Among 14 crystals that contain selenium, the aim was a density of 5.5 g/cm³ to within 0.1 g/cm³. Each candidate was calculated in turn with PBE in VASP 6.6.1.

Below is the mean atomic mass of each candidate, which was known before the search.

```
candidate    structure  mean atomic mass (u)
Be2Se3           P-6m2                 50.99
MgCd2SeS2        P-6m2                 65.37
Si3Se2            Pmmm                 48.44
Sn2SeS3          P-4m2                 68.76
HfIn2Se5          P3m1                100.37
Sc2GeSe           P4mm                 60.38
MgCd3Se2         P-3m1                 86.58
Si5Se            F-43m                 36.57
AsSe2      cubic Laves                 77.62
Mg7Se             P4mm                 31.14
Sn4Se            Im-3m                110.76
Zr3SnSe           Cmmm                 94.27
LiSe3           P4/mmm                 60.96
Cd4Se3S          I-42m                 89.83
```

We relied on a trend seen earlier for crystals that contain selenium, where those with a higher mean atomic mass mostly also had a higher density.

First, Cd4Se3S was calculated and gave 5.2 g/cm³.

Too low: the next choice was Zr3SnSe, whose mean atomic mass was higher at 94.27 u. The result was 5.2 g/cm³.

Since the result was too low, we chose HfIn2Se5, with a higher mean atomic mass of 100.37 u. It gave 5.5 g/cm³.

This crystal was the one sought, which ended the search.